At which strain along [001] under uniaxial stress does the mean nearest-neighbour distance of C (diamond) come to 1.5460 Å, within 0.0004 Å? This is determined with MACE-MPA-0 in MACE. No settings other than -3, -2, -1 and 0 % were considered in the runs.

A first run at 0 % gives 1.5493 Å.

So far the value is too high. -1 % is tried next, since stretching a crystal usually moves its atoms apart. It gives 1.5461 Å.

With this, the tolerance is satisfied. In total, two runs were made.